At which strain along [010] under uniaxial stress does the volume per atom of Al4AsP3 (Cm) reach 21.053 Å³, within 0.020 Å³? Calculations with GFN1-xTB in tblite are used to answer this. Calculations are available at -3.6, -2.4, -1.2 and 0 % and at no other settings.

The first run, at 0 %, gives 21.432 Å³.
So far the result is too high. It is known that stretching a crystal usually gives it more volume, and this points the search toward −1.2 %. The value there is 21.311 Å³.
Drawing a straight line through the two latest points, one expects the target at roughly −3.8 %. At −3.6 %, the nearest setting available, the calculation gives 21.051 Å³.
Since this falls within the tolerance, the search is complete.